## Finding the right biaxial strain in the (0001) plane for a chosen volume per atom in LiI (wurtzite)

At which biaxial strain in the (0001) plane does the volume per atom of LiI (wurtzite) reach 32.19 Å³, within 0.04 Å³? Calculations with PET-MAD-S 1.6 in UPET can answer this. Runs were possible at a fixed set of settings only. These were -2.25, -1.5, -0.75 and 0 %.

We start at 0 %. The result is 32.63 Å³. The search tries -1.5 % next and gets 32.16 Å³. The reason for this choice is simple. The value was too high, and stretching a crystal usually gives it more volume. This is close enough to the target of 32.19 Å³. The search stops after two runs. The runs suggest, by interpolation, that 32.19 Å³ itself is reached at about -1.404 %.